At what biaxial strain in the (001) plane does the minimum optical phonon frequency of AlInAs2 (P-4m2) reach 77.4 cm⁻¹, within 0.4 cm⁻¹? Calculations with PET-MAD-S 1.6+D3(BJ) in UPET were used to find out. Bear in mind that we can only look at -2.4, -1.2, 0, +1.2 and +2.4 %, since those are the settings for which runs can be done here.

Starting from 0 %, the first result is 74.8 cm⁻¹. The result lies below the target. To learn which way to move, a second run was made at -2.4 %, and it gives 71.7 cm⁻¹. From the last two runs, a linear estimate places the target at about +2.0 %. At +2.4 %, the closest available setting, the result is 80.0 cm⁻¹. A straight line through the last two runs reaches the target at about +0.9 %. The nearest available setting is +1.2 %, which gives 77.3 cm⁻¹. That meets the target within the tolerance, which ends the search after four runs.

The table below lists every run described above, in the order in which they were made.

\begin{tabular}{lr}
\hline
strain (\%) & min. optical phonon at Γ (cm⁻¹) \\
\hline
0 & 74.8 \\
-2.4 & 71.7 \\
2.4 & 80.0 \\
1.2 & 77.3 \\
\hline
\end{tabular}